Which of these 9 crystals of space group P3m1 that contain nitrogen has a formation energy of -0.903 eV/atom, within 0.060 eV/atom? The formation energy is calculated for one candidate at a time with PBEsol in the unnamed code. Here is the volume per atom of each candidate, from earlier calculations.

| candidate | volume per atom (Å³) |
|---|---|
| Ga3SbAsN | 20.462 |
| ZrMo2CN2 | 10.647 |
| AlWCN | 11.731 |
| Zr2VCN2 | 10.893 |
| GaIn2N3 | 14.098 |
| ZrHfNb2N4 | 10.989 |
| AlBN2 | 8.154 |
| InBSbN | 17.073 |
| In4B2Sb5N | 23.225 |

The choice is guided by earlier results for crystals of space group P3m1 that contain nitrogen. There, crystals with a larger volume per atom mostly had a higher formation energy.

Candidate one is GaIn2N3, which gives -0.128 eV/atom. Since the result is too high, we turn to AlBN2, which has a smaller volume per atom (8.154 Å³). It gives -1.051 eV/atom. By a linear estimate, the target needs a volume per atom of about 9.107 Å³. Among the remaining crystals, ZrMo2CN2 is closest at 10.647 Å³. Its result is -0.625 eV/atom. The search stops here without a match. Going by the results so far and the rule behind the search, the crystal we want should have a volume per atom between 8.154 Å³ and 10.647 Å³, but none of the untried candidates falls in that range. The closest result was for AlBN2, at -1.051 eV/atom.